### Searching among crystals that contain titanium for a chosen longitudinal speed of sound

The question is which of 10 crystals that contain titanium has a longitudinal speed of sound within 0.100 km/s of 6.870 km/s. Calculations with r2SCAN in VASP 6.6.1 are made for one candidate after another.

The mean atomic mass of each candidate is already known and listed below.

```
candidate   structure  mean atomic mass (u)
TiSi             Cmmm                  38.0
Ti6AlSnC2       Fm-3m                  45.7
Ba2TiSnO6       Fm-3m                  53.7
TiMoN2         P4/mmm                  43.0
TiIn           P4/mmm                  81.3
TiPd3      Cu3Au type                  91.8
TiRu2Sn       Heusler                  92.2
TiAl3      Cu3Au type                  32.2
HfTiBr6         Fm-3m                  88.2
TiN          P6_3/mmc                  30.9
```

The choice of candidates rests on earlier results for crystals that contain titanium. In these, the longitudinal speed of sound is mostly lower where the mean atomic mass is higher.

The search starts with TiIn, which gives 5.155 km/s. A result that is too low calls for a lower mean atomic mass. The candidate Ba2TiSnO6 has 53.7 u. It yields 6.918 km/s. The result meets the target of 6.870 km/s within the tolerance. This crystal is the one sought, and the search ends after two runs.